### Screening the maximum zone-centre phonon frequency without LO shift of crystals that contain platinum

Which of 9 crystals that contain platinum reaches a maximum zone-centre phonon frequency without LO shift of 109.7 cm⁻¹, to within 4.0 cm⁻¹? Candidates are calculated in turn with LDA in SIESTA 5.4.2.

Earlier calculations give the mean nearest-neighbour distance of each candidate, listed in the table below.

```
candidate     structure  mean nearest-neighbour distance (Å)
PtSnTe4           P-3m1                                 2.84
HfPtSi     half-Heusler                                 2.60
PtPb2          fluorite                                 2.89
CoPtGe2            P2_1                                 2.39
CoPt          CsCl type                                 2.55
PtRu               R-3m                                 2.70
NiPtMo             Imm2                                 2.60
Al2CoPt         Heusler                                 2.54
AlCuPt2          P4/mmm                                 2.62
```

Within crystals that contain platinum, those with a larger mean nearest-neighbour distance have mostly shown a lower maximum zone-centre phonon frequency without LO shift in earlier results, and the selection follows this rule.

For CoPt, the first candidate, the result is 214.7 cm⁻¹. Since the result exceeds the target, the next choice is PtSnTe4, whose mean nearest-neighbour distance of 2.84 Å is larger. It yields 169.2 cm⁻¹. With the result above the target, the search moves to a larger mean nearest-neighbour distance and takes PtPb2 (2.89 Å), which gives 110.7 cm⁻¹. This crystal meets the target of 109.7 cm⁻¹, so the search ends after three runs.